At what biaxial strain in the (001) plane does Ba2HfS4 (I4/mmm) have a mean nearest-neighbour distance of 2.6649 Å, within 0.0005 Å? This is determined by calculation, using r2SCAN in the unnamed plane-wave code. Runs are limited to -2.25, -1.5, -0.75 and 0 %, and no intermediate settings are available.

At 0 % the result is 2.6754 Å.

It is known that stretching a crystal usually moves its atoms apart. As the present value is too high, the next run uses -0.75 %, which returns 2.6718 Å.

Drawing a straight line through the two most recent results puts the target near -2.19 %. At -2.25 %, the closest available setting, the result is 2.6650 Å.

That is close enough to the target, and the search stops at this point.